The question is at which share of Si replaced by Ge the density of CdSiAsP (Cc) reaches 4.816 g/cm³, within 0.020 g/cm³. We answer it with SevenNet-l3i5 calculations in SevenNet 0.13.0. Each run must use one of the settings 0, 25, 50, 75 and 100 %. Other settings are not available.

The first run, at 75 %, gives 4.763 g/cm³.

The value is below the target. A single run does not show the direction, so we try 50 % next and obtain 4.640 g/cm³.

The last step went the wrong way. We turn around and try 100 %, on the other side. It gives 4.882 g/cm³.

Since 75 % and 100 % are adjacent settings and their results lie on opposite sides of the target of 4.816 g/cm³, the search cannot go further. Neither is close enough. Of the two, 75 % comes nearer, giving 4.763 g/cm³. Drawing a straight line between the two results, the target would lie at about 86 %.